We determine, with PBE calculations in SIESTA, the strain along [010] under uniaxial stress that brings the volume per atom of NaNO2 (Imm2) to 13.963 Å³ within 0.005 Å³. Calculations are available only at -0.8, 0, +0.8 and +1.6 %.

A first calculation at 0 % gives 13.978 Å³. Given that stretching a crystal usually gives it more volume and that the present value is too high, the next run uses −0.8 %. Its result is 13.953 Å³. The search ends without a match. Settings −0.8 % and 0 % are neighbours and bracket 13.963 Å³, yet both results fall outside the tolerance. The nearest result is 13.953 Å³, from −0.8 %, and a straight line between the two gives the target at roughly −0.48 %.